Search among crystals of four elements for a given shear modulus

This search goes through 10 crystals of four elements, one at a time, until one shows a shear modulus of 194.26 GPa within 6.00 GPa. Method: PET-OMat-S in UPET 0.3.1.

Each candidate and its volume per atom, computed earlier:

\begin{tabular}{lrr}
\hline
candidate & structure & volume per atom (Å³) \\
\hline
Al4InSb2As3 & R3m & 27.350 \\
TiTaNbC3 & P-3m1 & 10.974 \\
YScGa2N4 & Pm & 13.947 \\
Mg2Cd2TeSe3 & R3m & 30.130 \\
Al4CoNiCu2 & P4/mmm & 12.503 \\
MgVPI & P4/mmm & 21.494 \\
TiTaNbCo9 & P4mm & 11.846 \\
MgZn3Cd2O6 & Cm & 13.781 \\
Mg3Cd3SeS5 & Cm & 25.207 \\
Hf3W3Mo2N8 & Pm & 10.809 \\
\hline
\end{tabular}

The choice follows earlier results for crystals of four elements: those with a larger volume per atom mostly have a lower shear modulus.

Starting with MgVPI: 29.53 GPa. To raise the result, the next crystal has a smaller volume per atom: Hf3W3Mo2N8, at 10.809 Å³. Its calculation gives 191.28 GPa. That matches the target of 194.26 GPa within the tolerance. Search done after two runs.